The aim was to find the biaxial strain in its plane at which the electron affinity of Ge4Te2SeS (single layer) reached 3.638 eV, within 0.008 eV. This was determined by calculations with HSE06@PBE in GPAW. Before these calculations, all structures had been relaxed using rev-vdW-DF2. The available settings were limited to 0, +1, +2 and +3 %, and no runs were made at other values.

The first run, at 0 %, gave 3.521 eV. The first run, at an extreme setting, had fallen short of the target. With only one direction open, +2 % came next. Its result was 3.635 eV. This lay within the tolerance, and no further settings were tried.